# Which of the crystals that contain tungsten has the formation energy I was after

Here the goal is a formation energy of -0.1830 eV/atom, to within 0.0200 eV/atom, among 12 crystals that contain tungsten. I did the calculations one by one with MACE-MPA-0 in MACE. Earlier calculations give the mean nearest-neighbour distance of each candidate, listed in the table below.

```
candidate  structure  mean nearest-neighbour distance (Å)
WB2         P6_3/mmc                                1.937
Zr2TiWSi4       Pmm2                                2.596
Ta2W          P4/mmm                                2.815
PtW3           Pm-3n                                2.568
Zr2NbW3N6       P3m1                                2.211
TiAlW2       Heusler                                2.725
TaVWC3          Imm2                                2.127
VW3Si4Ge4       Imm2                                2.602
NbW7           Im-3m                                2.764
TiV2WGe8        C222                                2.610
TiWSi4          F222                                2.526
TaNbRu3W        P4mm                                2.700
```

For crystals that contain tungsten, earlier results show that those with a larger mean nearest-neighbour distance mostly have a higher formation energy, so I used that to guide the choice. The first run, on Zr2NbW3N6, gives -0.7051 eV/atom. The value is too low, so Ta2W is tried next for its larger mean nearest-neighbour distance of 2.815 Å. It gives -0.0708 eV/atom. A linear estimate from the last two results gives a mean nearest-neighbour distance of roughly 2.708 Å, so I went with TaNbRu3W (2.700 Å), the closest left, and got -0.1267 eV/atom. A straight line through the last two results puts the target at a mean nearest-neighbour distance of about 2.584 Å. Of the candidates left, Zr2TiWSi4 comes nearest with 2.596 Å, and it gives -0.4124 eV/atom. That is too low. The next candidate has a larger mean nearest-neighbour distance. It is TiV2WGe8, at 2.610 Å, and it gives -0.1862 eV/atom. So this is the crystal I was looking for.